The task is to find a crystal with a formation energy of -0.829 eV/atom, within 0.080 eV/atom, among 10 crystals that contain calcium. Each candidate is calculated separately with PBEsol in Quantum ESPRESSO. Previous calculations supply the volume per atom for all candidates. They are listed below.

| candidate | structure | volume per atom (Å³) |
|---|---|---|
| Ca3Ag3AsP2 | P-62c | 19.61 |
| CaZnTe2 | R-3m | 26.90 |
| Ca2ZnCdO4 | P4/mmm | 12.48 |
| Ca6As2IBr3Cl2 | Pmm2 | 28.68 |
| CaLiGaP2 | I-4m2 | 17.96 |
| CaNb2PbO6 | P4/mmm | 12.87 |
| RbCaBr3 | cubic perovskite | 35.43 |
| RbCaInP2 | P-4m2 | 33.15 |
| CaZnSi2O6 | C2/c | 11.09 |
| BaCaY2Mg8 | P3m1 | 27.36 |

The choice is guided by a trend seen in earlier results for crystals that contain calcium. In these, the formation energy is mostly higher where the volume per atom is larger. For BaCaY2Mg8, the first candidate, the calculation yields -0.065 eV/atom. The result exceeds the target. We therefore turn to Ca3Ag3AsP2, whose volume per atom of 19.61 Å³ is smaller. Its value is -0.811 eV/atom. The result falls within the tolerance around the target. This crystal is therefore the one looked for, found after two runs.